# Selecting from crystals of space group P4mm on the basis of band gap

Among 9 crystals of space group P4mm, we seek one with a band gap of 3.10 eV to within 0.09 eV, calculating the band gap with LDA in the unnamed plane-wave code for one candidate at a time. Earlier calculations provide the formation energy for every candidate, as summarised in the following table.

```
candidate	formation energy (eV/atom)
Sr2TiSnO6	-3.0394
TaVSi2As2	-0.5544
HfPbO3	-2.8031
ZnSnO2	-1.3307
CdSnO2	-1.1832
Zr2InAg	-0.1103
PbZrO3	-2.7574
Cu2Ag2PBr	-0.0065
CoNiCu2	0.0463
```

The choice of candidates is guided by the observation, from earlier results for crystals of space group P4mm, that a higher formation energy tends to coincide with a smaller band gap.

1. The initial calculation, for Cu2Ag2PBr, returns a band gap of 0.00 eV.
2. With the value too low, a lower formation energy is sought, and Sr2TiSnO6 (−3.0394 eV/atom) is selected. It returns 3.14 eV.

This crystal thus satisfies the target, and the search ends after two runs in total.